Using MACE-MPA-0 in MACE, we seek the share of Zr replaced by Si for which the volume per atom of La4Zr3O12 (R-3) comes to 14.101 Å³, allowing a tolerance of 0.200 Å³. Only the settings 0, 33.3, 66.7 and 100 % were available for the calculations, and any answer must be drawn from them.

Starting at 66.7 %, the calculation returns 12.012 Å³. The value is too low. Because one run cannot indicate the direction, a second one at 33.3 % is needed, and it gives 12.989 Å³. The direction was right, the distance not yet sufficient, so the next run at 0 % gives 14.108 Å³. The search ends at 0 %, where the result of 14.108 Å³ meets the target of 14.101 Å³, after three runs. An interpolation between the runs places an exact value of 14.101 Å³ at roughly 0.2 %.